To find which of 11 crystals that contain cadmium reaches a minimum direct gap of 1.6 eV within 0.1 eV, calculations with PBE0@PBE in GPAW are made candidate by candidate. Structural relaxation preceded these calculations and was done with PBEsol. The following table gives the known mean atomic mass of each candidate.

| candidate | mean atomic mass (u) |
|---|---|
| MgCdTe2 (I-42d) | 98 |
| CdHg2Te3 (C2) | 149 |
| Li2CdSnS4 (Pmn2_1) | 47 |
| CdTeO4 (Pmn2_1) | 51 |
| CdPtF6 (R-3m) | 53 |
| MgCdSe2 (I-42d) | 74 |
| CdPbSe2 (Pmn2_1) | 119 |
| Mg2Zn3CdSe6 (P3m1) | 69 |
| Zn5CdS6 (P3m1) | 53 |
| Ba2CdWO6 (Fm-3m) | 67 |
| Cd4Se3S (Cm) | 90 |

The choice is guided by earlier results for crystals that contain cadmium: in these, a higher mean atomic mass mostly comes with a smaller minimum direct gap.

For CdTeO4, the first candidate, the result is 3.6 eV.

Too high a result calls for a higher mean atomic mass, and MgCdTe2, with 98 u, gives 3.0 eV.

Since the result is too high, the next candidate has a higher mean atomic mass. This is CdPbSe2, at 119 u, and it gives 2.1 eV.

Next, because the value is too high, comes CdHg2Te3, whose mean atomic mass of 149 u is higher. Its result is 1.6 eV.

The crystal thus meets the target within the tolerance, and the search ended.